Searching crystals of space group C2/m for a target effective electron mass

Among 11 crystals of space group C2/m, we want one whose effective electron mass is 0.49 mₑ, within 0.03 mₑ. The effective electron mass is calculated for each candidate in turn, with rev-vdW-DF2 in CP2K. From earlier calculations, the candidates have the following values of minimum direct gap:

| candidate | minimum direct gap (eV) |
|---|---|
| SiGe4PbN8 | 0.52 |
| Nb2Sn3S10 | 0.52 |
| NaN3 | 4.37 |
| Sc2Al2InN5 | 1.62 |
| ZrSiGe4N8 | 0.64 |
| ZrHfO4 | 4.21 |
| GeSn3O4 | 1.96 |
| B2PN | 1.09 |
| HfSiGe4N8 | 0.86 |
| Sc2Al2GaN5 | 1.59 |
| TaPb2BiO6 | 2.28 |

For crystals of space group C2/m, earlier results point to a trend: the minimum direct gap and the effective electron mass mostly rise together. So a larger minimum direct gap suggests a larger effective electron mass, and we pick accordingly.

1. Starting with Sc2Al2InN5, we get an effective electron mass of 0.54 mₑ.
2. Above target, so on to Sc2Al2GaN5, where the minimum direct gap is smaller (1.59 eV). It gives 0.47 mₑ.

The search is done, since this crystal is the match. Total: two runs.